Calculations with MACE-MPA-0+D3(BJ) in MACE are used to determine the strain along [110] under uniaxial stress at which the uniaxial stress of Ti3AlN (Pm-3m) equals -3.68 GPa, within a tolerance of 0.80 GPa. Only the settings -3, -1.5, +1.5 and +3 % can be used in the calculations.

At +3 %, the calculation yields 6.87 GPa. The value obtained so far is too high. Since more stretching needs more tensile stress, the next run uses +1.5 %, which gives 3.59 GPa. A straight line through the last two runs reaches the target at about -1.8 %. The nearest available setting is -1.5 %, which gives -4.18 GPa. This result lies within the tolerance of the target, and the search ends here.